Searching crystals that contain nitrogen for a target density

There are 11 crystals that contain nitrogen to choose from. We want a density of 13.76 g/cm³, with a tolerance of 0.20 g/cm³. VASP computes one candidate at a time with r2SCAN.

Below, each candidate appears with its known mean atomic mass.

<table>
<tr><th>candidate</th><th>structure</th><th>mean atomic mass (u)</th></tr>
<tr><td>Y3AlN4</td><td>R-3m</td><td>43.72</td></tr>
<tr><td>Hf3Si3N8</td><td>Imm2</td><td>52.27</td></tr>
<tr><td>Ta3CN2</td><td>Amm2</td><td>97.15</td></tr>
<tr><td>TaVCN</td><td>P4/mmm</td><td>64.48</td></tr>
<tr><td>Ga5InAs2N4</td><td>P3m1</td><td>55.78</td></tr>
<tr><td>Zr7C3N4</td><td>R-3m</td><td>52.19</td></tr>
<tr><td>ScN</td><td>rock salt</td><td>29.48</td></tr>
<tr><td>Zr3WN4</td><td>Pm-3m</td><td>64.19</td></tr>
<tr><td>Ga3AsN2</td><td>Cmc2_1</td><td>52.02</td></tr>
<tr><td>Y2Sc2AlN5</td><td>C2/m</td><td>36.47</td></tr>
<tr><td>Sc3InN4</td><td>C2/m</td><td>38.21</td></tr>
</table>

For crystals that contain nitrogen, mean atomic masses and densities mostly rise together in earlier results. So a higher mean atomic mass points to a higher density. The choice follows this rule. First candidate: Y2Sc2AlN5, with a density of 4.95 g/cm³. This is too low. So a crystal with a higher mean atomic mass comes next. That is Ta3CN2, with a mean atomic mass of 97.15 u. It gives 13.82 g/cm³. This crystal fits. The search is complete after two runs.